## Matching a wanted band gap within films with (11-20) faces that contain antimony

Which of these 10 films with (11-20) faces that contain antimony has a band gap of 0.59 eV, within 0.05 eV? We calculate the band gap one candidate at a time with LDA in VASP. Earlier calculations provide the mean nearest-neighbour distance for every candidate, listed in the following table.

\begin{tabular}{lrrr}
\hline
candidate & crystal structure & film & mean nearest-neighbour distance (Å) \\
\hline
PdSb(11-20) & NiAs type & 8.1 Å & 2.640 \\
GaInSb2(11-20) & P3m1 & 8.8 Å & 2.657 \\
AlInSbN(11-20) & R3m & 3.8 Å & 2.061 \\
Ga4BiSbP2(11-20) & – & 8 Å, Bi at the surface & 2.405 \\
Al5SbAs3P(11-20) & R3m & 4.0 Å & 2.382 \\
Ga4SbAsP2(11-20) & – & 8 Å, As at the surface & 2.387 \\
InSb(11-20) & wurtzite & 6.8 Å & 2.788 \\
CaZn2Sb2(11-20) & P-3m1 & 6.6 Å & 2.712 \\
In2SbP(11-20) & P3m1 & 8.7 Å & 2.572 \\
GaAlSb2(11-20) & R3m & 4.3 Å & 2.592 \\
\hline
\end{tabular}

The choice follows a trend seen for films with (11-20) faces that contain antimony. Earlier results show that a larger mean nearest-neighbour distance mostly comes with a smaller band gap.

1. The first candidate is In2SbP(11-20), and its band gap comes out as 1.07 eV.
2. Since that is too high, we choose InSb(11-20), with a larger mean nearest-neighbour distance of 2.788 Å, and obtain 0.59 eV.

That matches the target 0.59 eV within the tolerance, so this is the crystal we wanted.